At what biaxial strain in the (001) plane does the in-plane stress of Ti3WSi4 (Pmm2) come to 1.547 GPa, within 0.300 GPa? This is answered by calculations with PBE, carried out in VASP. Within this data set, results can only be looked up at -1, -0.5, +0.5 and +1 %.

The first run, at -1 %, gives -2.688 GPa. We know that more stretching needs more tensile stress. With the value so far too low, the next run is placed at -0.5 %. It gives -1.396 GPa. From a straight line through the last two points, the target lies at about +0.64 %. The run at +0.5 %, which is closest to that, gives 1.459 GPa. This meets the target of 1.547 GPa within the tolerance. The search took three runs in total.